At which pressure does the density of Mo (bcc) come to 10.29 g/cm³, within 0.01 g/cm³? This is found out here by a series of calculations with r2SCAN, carried out in GPAW 26.7.0. It should be kept in mind that runs are possible at 0, 1.5, 3 and 4.5 GPa and at no other settings.

At 0 GPa, the first run gives 10.17 g/cm³.

So far the result is too low. It is known that pressure raises the density. Accordingly, 1.5 GPa is tried next, and 10.23 g/cm³ is obtained.

If a straight line is drawn through the last two results, the target is reached at about 3.0 GPa. The run is made at the nearest available setting, 3 GPa, and gives 10.28 g/cm³.

This is within the tolerance, so the search is complete.